The search determines the biaxial strain in the (0001) plane at which the density of TiCrSiN (R3m) reaches 5.13 g/cm³ to within 0.01 g/cm³, using PBEsol calculations in GPAW. Values exist only at -2, -1, 0, +1 and +2 %, with no intermediate settings.

At 0 % the result is 5.19 g/cm³. It is known that stretching a crystal usually lowers its density. As the value obtained so far is too high, +1 % is chosen next and yields 5.13 g/cm³. The search ends at +1 %, where the value of 5.13 g/cm³ meets the target.